# Which of the crystals that contain titanium has the wanted longitudinal speed of sound

We searched 12 crystals that contain titanium for one with a longitudinal speed of sound of 6.34 km/s, within 0.09 km/s, computing the longitudinal speed of sound of each candidate in turn with PET-OMat-S in UPET 0.3.1.

Below, each candidate is shown with its known mean atomic mass.

<table>
<tr><th>candidate</th><th>structure</th><th>mean atomic mass (u)</th></tr>
<tr><td>TiCr2Mo</td><td>Heusler</td><td>62.0</td></tr>
<tr><td>TiAlNi2</td><td>Heusler</td><td>48.1</td></tr>
<tr><td>HfTiGa4</td><td>Pmmm</td><td>84.2</td></tr>
<tr><td>HfTi2N</td><td>Cmmm</td><td>72.1</td></tr>
<tr><td>ZrHf2TiN4</td><td>C2/m</td><td>69.0</td></tr>
<tr><td>HfTi5Ga4</td><td>P4/m</td><td>69.7</td></tr>
<tr><td>Ti2Ta2Si3Ge</td><td>Pmm2</td><td>76.8</td></tr>
<tr><td>Ti2CoNiO6</td><td>R3</td><td>30.9</td></tr>
<tr><td>Hf3Ti3Al6C10</td><td>P-3m1</td><td>43.7</td></tr>
<tr><td>Hf2TiCrN4</td><td>P-3m1</td><td>64.1</td></tr>
<tr><td>ZrHfTiAlN</td><td>Amm2</td><td>71.7</td></tr>
<tr><td>TiRh2W</td><td>P4/mmm</td><td>109.4</td></tr>
</table>

The choice is guided by earlier results for crystals that contain titanium, in which a higher mean atomic mass mostly came with a lower longitudinal speed of sound.

For Hf3Ti3Al6C10, the first candidate, the longitudinal speed of sound is 7.82 km/s. The result exceeds the target, so the next choice was Ti2Ta2Si3Ge, with its higher mean atomic mass of 76.8 u. It gives 5.21 km/s. Joining the last two results by a straight line suggests a mean atomic mass of roughly 62.5 u. The closest remaining candidate is TiCr2Mo, at 62.0 u, which yields 6.02 km/s. The value is below the target, and the next candidate therefore has a lower mean atomic mass. For TiAlNi2, with 48.1 u, the result is 6.26 km/s. The target, 6.34 km/s, is thus matched within the tolerance, and the search ends with this crystal after four runs.